Locating a crystal with a given elastic constant C44 among crystals with the cubic perovskite structure

Among 13 crystals with the cubic perovskite structure, which one has an elastic constant C44 of 145.08 GPa, to within 8.00 GPa? Each candidate is calculated in turn with PBEsol, using CP2K. Earlier calculations give the volume per atom of each candidate, as listed in the table below.

| candidate | volume per atom (Å³) |
|---|---|
| SrHfO3 | 13.7 |
| CsSrBr3 | 41.5 |
| SnPbO3 | 14.2 |
| HfPbO3 | 13.9 |
| BaNbO3 | 13.8 |
| BaIrO3 | 13.0 |
| SrSiO3 | 10.0 |
| BaTaO3 | 13.4 |
| SrNbO3 | 13.1 |
| CaGeO3 | 10.8 |
| BaSiO3 | 11.1 |
| RbCdBr3 | 33.4 |
| SrPbO3 | 15.9 |

In earlier results for crystals with the cubic perovskite structure, crystals with a larger volume per atom have usually had a lower elastic constant C44. The search makes use of this trend. Our first candidate, SnPbO3, gives 80.23 GPa. To bring the value up, we pick a crystal with a smaller volume per atom: CaGeO3, at 10.8 Å³. This gives 130.71 GPa. Too low. A smaller volume per atom should help, so SrSiO3 is next, with a volume per atom of 10.0 Å³. It gives 223.39 GPa. After three runs, the search stops without a match. Judging by the results so far and the rule that guided the search, the crystal we want should have a volume per atom between 10.0 Å³ and 10.8 Å³, but none of the untried candidates falls in that range. The closest result was that of CaGeO3, at 130.71 GPa.